### Determination of the share of Ge replaced by C that sets the mean nearest-neighbour distance of SiGe (zinc blende)

For SiGe (zinc blende), the share of Ge replaced by C is varied until the mean nearest-neighbour distance equals 2.12 Å within 0.03 Å. Each run uses optB88-vdW in CP2K 2026.2. Runs are possible only at the following settings: 0, 25, 50, 75 and 100 %.

The first run, at 75 %, gives 2.01 Å.
This is below the target. One run does not show which direction raises the value, so a second run is made at 25 %. It gives 2.17 Å.
A straight line through the two latest results gives about 41 %. The nearest setting that can be used is 50 %. It gives 2.10 Å.
This meets the target of 2.12 Å within the tolerance, and the search is complete after three runs.